With MACE-MPA-0 in MACE, the elastic constant C33 of 10 crystals that contain ruthenium is calculated in turn to find one within 8 GPa of 211 GPa.

Earlier calculations supply the following values of formation energy:

| candidate | formation energy (eV/atom) |
|---|---|
| MnCo2Ni2Pt2Ru (P4/mmm) | -0.0440 |
| Ba3CaRu2S9 (P-3m1) | -1.0022 |
| CdAu2Ru2Ge (P-6m2) | 0.2711 |
| Ti2RuMo (P4/mmm) | -0.4279 |
| CoRh7Ru6 (P3m1) | 0.0367 |
| ScRuBi2O6 (R3) | -1.7845 |
| Ru2Pb2O5 (P4/mmm) | -0.9054 |
| BaSr2Ru3O9 (P4/mmm) | -1.8807 |
| NbAlNiRu (P4mm) | -0.4395 |
| Ba2RuPbO6 (P4/mmm) | -1.8271 |

For crystals that contain ruthenium, earlier results link a higher formation energy to a higher elastic constant C33 in most cases, which guides the choice of candidate.

First comes Ti2RuMo, which gives 292 GPa.

The value is too high, so Ba3CaRu2S9 is tried next for its lower formation energy of -1.0022 eV/atom. It gives 78 GPa.

By a straight line through the last two points, the target lies at a formation energy near -0.6453 eV/atom. The closest candidate left, NbAlNiRu at -0.4395 eV/atom, yields 215 GPa.

This crystal is the one looked for, found after three runs.